Finding the biaxial strain in the (001) plane that gives K6ZnCdH10 (I-42m) a prescribed volume per atom

At what biaxial strain in the (001) plane does the volume per atom of K6ZnCdH10 (I-42m) come to 18.83 Å³? A result within 0.05 Å³ is accepted, and each run is made with PET-OMat-S in UPET 0.3.1. The settings at which a calculation may be performed are restricted to -2, -1, 0, +1 and +2 %.

A starting value of 18.60 Å³ is obtained at 0 %. It is known that stretching a crystal usually gives it more volume. With the current value too low, the setting is therefore moved to +2 %, and 19.10 Å³ is obtained. From a linear estimate based on the last two results, the target should be reached near +0.9 %. The run is therefore made at +1 %, the closest setting available, and 18.85 Å³ is obtained. This is within the tolerance, and the search is ended.